# Finding the biaxial strain in its plane that gives BiSbSe3 (single layer) the film height we want

At what biaxial strain in its plane does the film height of BiSbSe3 (single layer) reach 6.920 Å, to within 0.020 Å? In this example we answer that question with LDA calculations in SIESTA. You cannot pick any setting you like, though. A run can be carried out at 0, +1.2, +2.4 and +4.8 % only.

Starting at +4.8 %, we obtain 6.607 Å. Our first run sat at one end of the range of settings, and the value it gave was too low. The only way forward is towards the other end, so we try +2.4 % next and obtain 6.785 Å.

We are getting closer, but not yet there. Going further, to 0 %, gives 6.958 Å. With the target bracketed by 0 % and +2.4 %, the next setting is +1.2 %, which gives 6.871 Å. No setting meets the tolerance. The target of 6.920 Å falls between the results for 0 % and +1.2 %, which are next to each other in the list of settings. Of these, 0 % comes closest, giving 6.958 Å. Drawing a straight line between the two results suggests the target would be reached at roughly +0.5 %.